Dependence of the net spin moment per atom of MnZn (CsCl type) on thickness of a film with (110) faces

For MnZn (CsCl type), the thickness of a film with (110) faces is adjusted until the calculated net spin moment per atom lies within 0.002 μB of 1.546 μB. All runs use PBE in GPAW. The set of permitted settings is restricted to 4.2, 8.5, 12.7 and 17 Å.

The first run, at 4.2 Å, gives 1.750 μB.

With 12.7 Å, the next run gives 1.551 μB. This setting was chosen because the first run, made at the outermost available setting, gave a value above the target, which leaves settings on one side only.

The previous step did not go far enough, so the setting is moved on in the same direction, to 17 Å. This gives 1.545 μB.

The result lies within the tolerance, so the search ends here.